Using r2SCAN in GPAW, we searched for the strain along [0001] under uniaxial stress at which AuSn (NiAs type) has a uniaxial stress of 0.86 GPa, within 0.20 GPa. Only -1.5, -0.75, +0.75 and +1.5 % are available as settings for the runs.

At −0.75 %, the result is −1.09 GPa. The current result is too low. Because more stretching needs more tensile stress, the search moved to +1.5 %, which gave 1.75 GPa. A straight line through the last two runs reaches the target at about +0.79 %. The nearest available setting is +0.75 %, which gives 0.95 GPa. This meets the target within the tolerance. The search required three runs.